Identifying a crystal with a prescribed mean nearest-neighbour distance among crystals of space group I4/mmm

Among 14 crystals of space group I4/mmm, one with a mean nearest-neighbour distance of 2.7306 Å within 0.0300 Å is sought. Candidates are calculated one after the other with HISS using the unnamed code.

For all candidates, the mean atomic mass is known in advance and is given below.

```
candidate    mean atomic mass (u)
Zr3C2N                      51.95
Sc2Al4FeGe2                 44.33
MoSi2                       50.71
NbGe2                       79.39
Cd2SiO4                     45.27
CuRh2                       89.79
Lu2NiO4                     67.52
Sc2Ga4FeGe2                 63.32
VW2                        139.54
CuPt8                      180.47
Pt3W                       192.27
Hf3C2N                      95.58
TiNb2CN2                    45.62
Ti3C2N                      30.27
```

In selecting candidates, use is made of the observation, based on earlier results for crystals of space group I4/mmm, that a higher mean atomic mass is mostly associated with a larger mean nearest-neighbour distance. The first candidate is Sc2Al4FeGe2, with a mean nearest-neighbour distance of 2.5478 Å. To raise the result, a candidate with a higher mean atomic mass is selected, namely NbGe2 (79.39 u). It yields 2.7496 Å. The result matches the target of 2.7306 Å within the tolerance, so this crystal is identified as the one sought.